Which of these 17 crystals that contain germanium has a density of 8.94 g/cm³, within 0.20 g/cm³? The density is calculated with PBE in CP2K, one candidate at a time.

The mean atomic mass of each candidate is already known and listed below.

```
candidate	structure	mean atomic mass (u)
ZnGeN2	P3m1	41.51
Si4GeC5	I-4	24.50
Sc2GeSeS3	Imm2	48.24
ScGe2Sb3Te4Se4	C222	98.70
Nb3V3GaGe	R3	71.74
Ge7C	Amm2	65.05
NaLiTa2Ge2O10	C2	43.57
NbSi3Ge2C2	Amm2	43.31
Nb3CoPd2Ge3	Amm2	85.38
HfTiSi2Ge2	F222	71.30
Si3Ge4Sn	Cm	61.69
NiPd2RuGe2	P-4m2	86.31
Ni3PtGe4	P4/mmm	82.71
ZnGeAs2	I-42d	71.96
Ta2Mo2Si5Ge3	Amm2	76.01
Mg2AuGe	F-43m	79.55
PtGe	CsCl type	133.86
```

In earlier results for crystals that contain germanium, the ones with a higher mean atomic mass mostly had a higher density as well. This serves as a guide for the search.

The search starts with Si4GeC5, which gives 3.76 g/cm³. That is below the target. Next comes Ta2Mo2Si5Ge3, with a higher mean atomic mass of 76.01 u, and it gives 8.48 g/cm³. A straight line through the last two results puts the target at a mean atomic mass of about 81.03 u. Of the candidates left, Mg2AuGe comes nearest, at 79.55 u, and gives 6.90 g/cm³. With Mg2AuGe, the result went the wrong way. The mean atomic mass alone does not decide the outcome, and the search carries on. Since the result is below the target, a crystal with a higher mean atomic mass comes next. NiPd2RuGe2, at 86.31 u, gives 9.60 g/cm³. A linear estimate from the last two results points to a mean atomic mass of about 84.66 u. Nb3CoPd2Ge3, at 85.38 u, is the nearest of those left, and its result is 9.07 g/cm³. The result falls within the tolerance, so this crystal is the answer and no more candidates need checking.